We want the strain along [100] under uniaxial stress that brings the volume per atom of AlPtMo6 (P-4m2) to 15.84 Å³, give or take 0.02 Å³. Calculations with SevenNet-0, run in SevenNet 0.13.0, are used to find it. We can run at -3, -1.5, 0, +1.5 and +3 % and at no other settings.

We begin at 0 %, which gives 15.60 Å³.

+1.5 % was chosen next because stretching a crystal usually gives it more volume and the last value was too low. It comes out at 15.73 Å³.

The last two runs, joined by a straight line, point to roughly +2.8 %. Running at +3 %, the nearest available, gives 15.84 Å³.

Inside the tolerance, so no further runs are needed. Three runs in all.